The aim is to find the biaxial strain in the (001) plane at which the mean nearest-neighbour distance of Co2Ni2Si3Ge (Pm) reaches 2.2943 Å, within 0.0005 Å. This is determined by calculations with PET-OMat-S in UPET. Runs can be carried out at -1.5, -1, -0.5 and 0 % and at no other settings.

An initial calculation at -1.5 % resulted in 2.2841 Å. It is known that stretching a crystal usually moves its atoms apart. Because the current value is too low, -0.5 % was chosen next, and it yielded 2.2900 Å.

A linear estimate from the last two results places the target near +0.23 %. The closest available setting is 0 %, which gave 2.2942 Å. With this result inside the tolerance, the search was concluded after three runs.